Which of 13 crystals that contain chlorine has a band gap of 3.71 eV, within 0.20 eV? The band gap is calculated with r2SCAN in GPAW 26.7.0, one candidate at a time. The table lists the formation energy of every candidate, taken from earlier calculations.

```
candidate        structure  formation energy (eV/atom)
K2WBrCl5              I4mm                      -1.499
YClO                P4/nmm                      -3.450
CsInCl2               Cmcm                      -1.554
Mg3ZnCl8                P1                      -1.892
SrCaPCl             P4/mmm                      -1.838
Sr4Cl5F3             P-43m                      -3.196
CsRb3Li2In2Cl12        R3m                      -1.936
K5PS4Cl2              Amm2                      -1.489
SnPbCl2F2             P4mm                      -1.884
CsCuCl2             P4/nmm                      -1.403
Cs2ClF                R-3m                      -2.525
Cs2CdPbCl6          P4/mmm                      -1.769
Rb2KAsCl6            Fm-3m                      -1.661
```

The choice is guided by earlier results for crystals that contain chlorine: where the formation energy is higher, the band gap is mostly smaller.

Calculated first, K5PS4Cl2 has a band gap of 3.23 eV. That is too low, so a crystal with a lower formation energy is next: Rb2KAsCl6, at -1.661 eV/atom. It gives 3.72 eV. The match to 3.71 eV identifies this crystal as the one sought. Two runs were made in all.